This section asks which share of Si replaced by Ge gives Si3SnO8 (Pmmm) a band gap of 3.1 eV, within 0.1 eV. Each run is an r2SCAN calculation in VASP. All calculations start from structures that had already been relaxed with PBEsol. The calculations are limited to a fixed set of settings, namely 0, 33.3, 66.7 and 100 %.

Our first run is at 66.7 % and gives 2.3 eV. Since the result is too low and the direction is not yet known, a second run at 33.3 % is needed. It yields 3.1 eV. That is within the tolerance, so the search stops here.